### Which crystal fits? A target band gap among crystals that contain phosphorus

The task is to find a crystal among 13 crystals that contain phosphorus whose band gap is 0.8 eV. A deviation of 0.1 eV is allowed. We calculate one candidate after another with HSE06 in PySCF. Before these calculations, all structures were relaxed with r2SCAN. For all candidates, the mean atomic mass is known in advance. It is listed below.

```
candidate	structure	mean atomic mass (u)
InP	zinc blende	72.90
AlInBiP	P3m1	95.44
BP	wurtzite	20.89
Al2AsP	Pmn2_1	39.96
B2AsP	R3m	31.88
Ga2AsP	P-4m2	61.34
AlInAsP	P3m1	61.92
BaP	P-6m2	84.15
Cd2Sn2AsP3	C2	78.76
Ga4As3P	Amm2	66.83
GaIn3As2P2	Pmm2	78.25
Al2GaP3	P3m1	36.10
BP	zinc blende	20.89
```

Among crystals that contain phosphorus, a higher mean atomic mass mostly goes with a smaller band gap. This is known from earlier results. It guides the choice of candidates.

Ga2AsP is calculated first. Its band gap is 1.8 eV. This is too high. So we pick a crystal with a higher mean atomic mass: AlInBiP, with 95.44 u. It gives 0.0 eV. Draw a straight line through the last two points. It meets the target at a mean atomic mass of about 80.28 u. We take Cd2Sn2AsP3, with 78.76 u, which gives 0.8 eV. This crystal meets the tolerance. The search ends after three runs.